### Search over number of layers for a target minimum direct gap of PtPBr (P3m1)

Calculations with PBE+D3(BJ) in VASP 6.6.1 were used to find at which number of layers the minimum direct gap of PtPBr (P3m1) came to 2.1 eV, within 0.1 eV. No runs were possible at settings other than 1, 2, 3 and 5 layers.

A first run was made at 5 layers, giving 1.2 eV. The value from the first run, made at the edge of the available settings, was too low. This left settings on one side only. 3 layers came next and gave 1.4 eV. The last step went the right way but not far enough, so the next run was at 1 layer, further on. It gave 2.1 eV. This met the target within the tolerance. In all, three runs were made.